**A search among crystals that contain aluminium for a wanted value of transverse speed of sound**

To find a transverse speed of sound of 2.4 km/s, within 0.1 km/s, among 11 crystals that contain aluminium, I ran PET-OMAD-S calculations in UPET for one candidate after another. For each candidate, the volume per atom from earlier calculations is as follows.

| candidate | structure | volume per atom (Å³) |
|---|---|---|
| AlGaB2N4 | R3m | 8.37 |
| SrAl2H2 | P-3m1 | 15.96 |
| Y2ScAlN4 | R-3m | 11.97 |
| Al2CuAu | P2/m | 14.77 |
| Al2InSbAs2 | Imm2 | 26.36 |
| AlIn5N6 | P3m1 | 14.67 |
| Ta2Al5Ag | P4/mmm | 16.05 |
| AlNi | CsCl type | 11.74 |
| BaAlGe | P-6m2 | 27.53 |
| TiAlN2 | I-42d | 11.24 |
| AlGa2As3 | Cmc2_1 | 22.78 |

For crystals that contain aluminium, previous results indicate that the volume per atom and the transverse speed of sound tend to move in opposite directions: where the volume per atom is larger, the transverse speed of sound is mostly lower. This informs the order of candidates.

1. Starting with AlGa2As3, the result is 2.8 km/s.
2. Since the result is above the target, I chose a crystal with a larger volume per atom, namely Al2InSbAs2 (26.36 Å³), which gave 2.4 km/s.

That matches the target of 2.4 km/s, so this crystal is the one looked for.